**Maximum atomic spin moment of SrMn2As2 (P-3m1) as a function of biaxial strain in the (0001) plane**

We determine, with PBEsol in SIESTA, the biaxial strain in the (0001) plane at which SrMn2As2 (P-3m1) attains a maximum atomic spin moment of 2.458 μB to within 0.020 μB. Calculations are available only at -2, -1, 0, +1 and +2 %.

At 0 %, the result is 2.653 μB. Too high, but the trend is not yet known. A second run at +1 % yields 2.750 μB. The linear estimate is about -2.0 %. Its nearest available setting, -2 %, returns 2.455 μB. This is within tolerance, and the search ends.